Target: a band gap of 7.690 eV for Sr2CaF6 (Immm), within 0.040 eV. The pressure is varied in PBE+D4 runs with CP2K 2026.2. The geometries used here were relaxed with PBEsol beforehand. Calculations can be done at 0, 5, 10 and 15 GPa and at no other settings.

The first run, at 0 GPa, gives 7.085 eV. The opening run took the outermost setting and fell short of the target. This leaves a single direction open. Moving to 5 GPa gives 7.407 eV. Drawing a straight line through the last two results puts the target near 9.4 GPa. The closest available setting is 10 GPa, which gives 7.673 eV. The result is within tolerance, which ends the search after three runs.

The table lists every run from this page in the order it was made.

| pressure (GPa) | band gap (eV) |
|---|---|
| 0 | 7.085 |
| 5 | 7.407 |
| 10 | 7.673 |